Which of 12 crystals that contain magnesium has a Debye temperature of 273 K, within 20 K? Candidates are calculated one by one, using MACE-MPA-0 in MACE 0.3.16.

Each candidate's mean atomic mass is known in advance, as shown here.

```
candidate    structure  mean atomic mass (u)
Mg5SeS4             Cm                  32.9
Mg2ZnCdAgAu       P3m1                  88.5
MgAl4PbO8        F-43m                  33.4
MgZnCd2O4       Cmc2_1                  47.3
Mg2Al3InO8          Cm                  26.6
Mg2CuHg3O6        C2/m                  67.5
MgCdTe2          P-3m1                  98.0
MgSiN2             R3m                  20.1
MgHgS2           P-4m2                  72.3
MgFeS2O8          Amm2                  22.7
MgZnO2           P-4m2                  30.4
Mg2SiGeN4           Pc                  25.7
```

Past results for crystals that contain magnesium suggest that a higher mean atomic mass mostly means a lower Debye temperature, and this is used to guide the search.

First candidate: Mg2SiGeN4, giving a Debye temperature of 732 K. Being too high, this points towards a higher mean atomic mass. The candidate Mg2ZnCdAgAu, with a mean atomic mass of 88.5 u, gives 168 K. The last two results, joined by a straight line, point to a mean atomic mass of about 76.8 u. MgHgS2, with 72.3 u, is the closest remaining candidate and gives 217 K. From the last two results, a linear estimate puts the target at a mean atomic mass of roughly 53.8 u. Among those left, MgZnCd2O4 is nearest with 47.3 u. It yielded 313 K. The value exceeds the target. We therefore moved to Mg2CuHg3O6, whose mean atomic mass is higher at 67.5 u, and obtained 266 K. This is the crystal sought, and the search ends after five runs.